**On the pressure required for a chosen density of states near the Fermi level in Cd2Si2P3I3 (Cm)**

We determine the pressure at which the density of states near the Fermi level of Cd2Si2P3I3 (Cm) reaches 0.351 states/eV per atom to within 0.007 states/eV per atom, using rev-vdW-DF2 calculations in VASP. The search is restricted to the discrete settings 0, 1, 2 and 4 GPa.

A first run is performed at 0 GPa and gives 0.220 states/eV per atom. Because the first run, performed at the limiting setting, fell short of the target, the search is confined to one side, and 2 GPa is evaluated next, yielding 0.241 states/eV per atom.

The last step moved in the right direction but not far enough, so the next run is at 4 GPa, further along. It gives 0.351 states/eV per atom. This value meets the target within the tolerance, and no further calculations are required.